# Density of Zr2TiO6 (Immm) as a function of pressure

Sought: the pressure that gives Zr2TiO6 (Immm) a density of 5.65 g/cm³ ± 0.01 g/cm³. Method: rigid-ion Morse. Program: LAMMPS. Calculations are available only at 0, 1.5, 3 and 6 GPa.

At 0 GPa, the calculation yields 5.63 g/cm³.
The result is too low. The next setting, 1.5 GPa, was taken on the side indicated by the fact that pressure raises the density. It gave 5.66 g/cm³.
The run at 1.5 GPa gives 5.66 g/cm³, which is within tolerance. The search is complete.
The setting for exactly 5.65 g/cm³, interpolated from the runs, is about 1.00 GPa.